# Finding a crystal of the required elastic constant C13 among crystals of space group P3m1

The question is which of 12 crystals of space group P3m1 has an elastic constant C13 of 55.86 GPa, to within 0.60 GPa. The elastic constant C13 is calculated for one candidate at a time with Stillinger-Weber in LAMMPS 22 Jul 2025.

The table below gives the volume per atom of every candidate, taken from earlier calculations.

| candidate | volume per atom (Å³) |
|---|---|
| Cd3Hg3Te4Se2 | 31.7 |
| Hg3TeS2 | 27.6 |
| Cd4Hg2TeSe5 | 28.7 |
| Zn2Cd4TeS5 | 24.5 |
| Cd4Hg2Se3S3 | 26.3 |
| Zn5CdSe2S4 | 21.6 |
| Cd2SeS | 26.2 |
| Cd8Te3Se4S | 29.5 |
| Hg6TeSeS4 | 26.8 |
| HgZnTe2 | 30.9 |
| Cd2HgTe2S | 30.7 |
| Zn3Cd2HgSe6 | 25.1 |

Earlier results for crystals of space group P3m1 show that those with a larger volume per atom mostly have a lower elastic constant C13, which guides the choice here.

The calculation for Hg3TeS2, the first candidate, gives 43.00 GPa. Too low. Moving to a smaller volume per atom, we try Zn5CdSe2S4 (21.6 Å³), which gives 56.23 GPa. This is the crystal we were looking for, so the search stops here.